Setting the mean nearest-neighbour distance of Tl4O3 (single layer) through adjustment of the biaxial strain in its plane

Using UPET with PET-MAD-S 1.6, a series of runs is made to locate the biaxial strain in its plane at which the mean nearest-neighbour distance of Tl4O3 (single layer) matches 2.3453 Å to within 0.0009 Å. The available runs are restricted to -2, -1, 0, +1 and +2 %.

Run one is made at +1 % and gives 2.3413 Å. This is below the target, and a single run does not show which way to move, so a second run is made at +2 %. It gives 2.3371 Å. A straight line through the last two runs reaches the target at about 0.0 %. The nearest available setting is 0 %, which gives 2.3455 Å. This falls within tolerance, so the search is complete after three runs.